The aim here is to find the pressure that gives TaNb4Ru5 (P2/m) a volume per atom of 15.176 Å³, within 0.020 Å³. All runs use PBEsol, in GPAW. The available runs are limited to 0, 2.5, 5 and 7.5 GPa.

A first run is made at 0 GPa. The result is 15.455 Å³. The result so far is too high. Since pressure lowers the volume per atom, the next setting is 2.5 GPa. It gives 15.308 Å³.

A straight line through the last two runs reaches the target at about 4.7 GPa. The nearest setting available is 5 GPa. It gives 15.168 Å³. The search ends here. At 5 GPa, the value is 15.168 Å³, within the tolerance. It took three runs.